A target maximum zone-centre phonon frequency without LO shift among crystals with the half-Heusler structure

We searched 11 crystals with the half-Heusler structure for a maximum zone-centre phonon frequency without LO shift of 174 cm⁻¹ (tolerance 6 cm⁻¹), calculating one candidate after another with PBE in VASP. For each candidate, the volume per atom from earlier calculations is as follows:

```
candidate  volume per atom (Å³)
TaFeSb                    17.58
VRuSi                     15.56
YHF                       13.27
KInSn                     34.93
ErAlAu                    24.19
ZrCoAs                    16.59
MnHgSi                    20.41
ZrCoSb                    18.88
AgAuO                     16.39
LuAlAu                    23.07
HfNiSi                    16.12
```

Earlier results for crystals with the half-Heusler structure suggest that the maximum zone-centre phonon frequency without LO shift is mostly lower where the volume per atom is larger, and the search uses this as a guide.

For VRuSi, the first candidate, the maximum zone-centre phonon frequency without LO shift is 276 cm⁻¹.

Too high. A larger volume per atom should help, so ZrCoSb (18.88 Å³) comes next, giving 227 cm⁻¹.

A straight line through the last two results puts the target at a volume per atom of about 22.47 Å³. Of those left, LuAlAu comes nearest (23.07 Å³), and it gives 194 cm⁻¹.

From the last two runs, a linear estimate points to a volume per atom of about 25.61 Å³. ErAlAu, with 24.19 Å³, is closest among the rest and yields 174 cm⁻¹.

This meets the target of 174 cm⁻¹, so it is the crystal in question.